### Search among crystals with the fcc structure for a target elastic constant C11

This section searches 15 crystals with the fcc structure for an elastic constant C11 of 120.6 GPa ± 10.0 GPa. Calculations use CHGNet 0.3.0 in the chgnet package, one candidate at a time.

The mean nearest-neighbour distance of each candidate is known from earlier calculations:

| candidate | mean nearest-neighbour distance (Å) |
|---|---|
| Ag | 2.94 |
| Pd | 2.80 |
| Au | 2.95 |
| Ru | 2.70 |
| Sb | 3.39 |
| Ti | 2.91 |
| Ac | 4.01 |
| Co | 2.48 |
| Cu | 2.56 |
| La | 3.76 |
| In | 3.40 |
| Ni | 2.48 |
| Ir | 2.74 |
| Y | 3.60 |
| Pt | 2.81 |

The choice of the next candidate follows a trend seen in earlier results for crystals with the fcc structure: a larger mean nearest-neighbour distance mostly comes with a lower elastic constant C11.

In is calculated first. Result: 36.4 GPa. The result falls short of the target. The next choice, Au, has a smaller mean nearest-neighbour distance of 2.95 Å and gives 115.3 GPa. The crystal sought has been found, after two runs.